# Finding the pressure at which Ca2ClF3 (R3m) reaches a target mean nearest-neighbour distance

Which pressure gives Ca2ClF3 (R3m) a mean nearest-neighbour distance of 2.319 Å, within 0.002 Å? Runs with PET-MAD-S 1.6 in UPET are carried out until this is settled. Each run must use one of the following settings: 0, 2, 4 and 6 GPa.

The first run, at 0 GPa, gives 2.362 Å.

It is known that pressure usually brings the atoms closer together. With the present value too high, the search therefore continues with 2 GPa, and the result is 2.346 Å.

From the last two runs, a linear estimate gives about 5.4 GPa. The next run is made at 6 GPa, the setting closest to it, with the result 2.318 Å.

This agrees with the target of 2.319 Å within the tolerance, which concludes the search after three runs.